Task: which of 9 crystals with the Heusler structure has a net spin moment per atom of 0.20 μB, within 0.04 μB? We calculate the net spin moment per atom with PBEsol in ABINIT, one candidate at a time.

Here is the density of states near the Fermi level for each candidate, taken from earlier calculations.

| candidate | DOS within 0.2 eV of the Fermi level (states/eV per atom) |
|---|---|
| AlCo2Ru | 0.8 |
| MnAg2Sn | 0.3 |
| Co2MoGe | 1.7 |
| MnNi2Sn | 0.7 |
| ZnCo2Ge | 0.6 |
| VBeFe2 | 0.8 |
| MnRh2Sn | 0.5 |
| MnCo2Si | 0.3 |
| HfVFe2 | 0.9 |

This rule holds for crystals with the Heusler structure in earlier results: if the density of states near the Fermi level is higher, the net spin moment per atom is mostly smaller. It guides the search.

We start with MnAg2Sn. Its net spin moment per atom comes out as 1.03 μB. Too high. We move to a higher density of states near the Fermi level and choose HfVFe2, whose density of states near the Fermi level is 0.9 states/eV per atom. The result is 0.23 μB. HfVFe2 gives 0.23 μB. This meets the target of 0.20 μB. It took two runs.